For Ge2N2O (Cmc2_1), the strain along [010] under uniaxial stress giving a volume per atom of 14.008 Å³, within 0.020 Å³, is located through BEEF-vdW calculations in VASP. Runs are possible only at -2, -1, 0, +1 and +2 %.

The search begins at 0 %, with a result of 14.223 Å³. The value is too high. Since stretching a crystal usually gives it more volume, the next run uses -1 %, which gives 14.114 Å³. From a straight line through the last two points, the target lies near -2.0 %. At -2 %, the nearest setting, the result is 14.006 Å³. With this result inside the tolerance, the search ends. It took three runs.

The following table summarizes each run in the sequence in which it was carried out.

| strain (%) | volume per atom (Å³) |
|---|---|
| 0 | 14.223 |
| -1 | 14.114 |
| -2 | 14.006 |